We look for the share of In replaced by Ga that brings the bulk modulus of InP (zinc blende) to 71.2 GPa (tolerance 0.9 GPa), using PBEsol in VASP 6.6.1. Runs are possible only at 0, 25, 50, 75 and 100 %.

The first run, at 50 %, gives 74.7 GPa. This exceeds the target, but one result cannot say which way to move. A second run at 25 % gives 70.6 GPa. That is within the tolerance. The search ends after two runs.